Drude plasma energy screening across crystals of two elements

Among 10 crystals of two elements, a crystal with a Drude plasma energy of 1.86 eV ± 0.20 eV is sought. Candidates are calculated one by one with PBEsol in FLEUR.

The candidates and their Fermi velocity, taken from earlier calculations:

\begin{tabular}{lrr}
\hline
candidate & structure & mean Fermi velocity (×10⁵ m/s) \\
\hline
RhRu & R-3m & 6.27 \\
MoC & WC type & 5.67 \\
CuPt & R-3m & 7.42 \\
AlAg & WC type & 9.93 \\
LaS & rock salt & 7.09 \\
SrCd & CsCl type & 5.68 \\
VN & WC type & 2.54 \\
RuMo & R-3m & 5.74 \\
LuH2 & fluorite & 7.20 \\
CaCd & CsCl type & 7.05 \\
\hline
\end{tabular}

For crystals of two elements, earlier results indicate that the Drude plasma energy is mostly higher when the Fermi velocity is higher. This is used to select candidates. Run 1: RuMo, Drude plasma energy 8.76 eV. This is too high, so a crystal with a lower Fermi velocity is next: VN, with a Fermi velocity of 2.54 ×10⁵ m/s. It gives 1.77 eV. The search is complete after two runs: VN gives 1.77 eV.